## A screen of crystals of space group Cm by effective hole mass

Which of 12 crystals of space group Cm had an effective hole mass of 0.367 mₑ, within 0.020 mₑ? The effective hole mass was calculated for one candidate at a time with LAK in VASP 6.6.1. The structures used here had first been relaxed with PBEsol. Earlier calculations had already given the band gap of each candidate, as listed below.

| candidate | band gap (eV) |
|---|---|
| Y2Sc2AlN5 | 1.1 |
| NbVO5 | 2.2 |
| Ti2SnPb3O9 | 2.8 |
| Zn3CdO4 | 1.0 |
| Al3In3As2P4 | 2.1 |
| Y2Sc2InN5 | 1.6 |
| Y2Sc2GaN5 | 1.3 |
| Si9Ge | 1.1 |
| Ga3In2As3P2 | 1.4 |
| YScN2 | 0.6 |
| Tl2Ge2I3Br3 | 0.5 |
| Rb2Ge2I3Br3 | 0.5 |

This rule held for crystals of space group Cm in earlier results: those with a larger band gap mostly had a larger effective hole mass. It shaped the order of the search. The calculation for NbVO5, the first candidate, gave 2.066 mₑ. The value was too high, pointing to a smaller band gap. The next candidate, Tl2Ge2I3Br3 with 0.5 eV, gave 0.053 mₑ. A straight line through the last two results put the target at a band gap of about 0.8 eV. Of the remaining candidates, Zn3CdO4 came nearest, with 1.0 eV, and it gave 0.529 mₑ. Joining the last two results with a straight line suggested a band gap near 0.8 eV. YScN2, at 0.6 eV, was the nearest remaining choice and gave 0.385 mₑ. This crystal met the target, and the search ended there.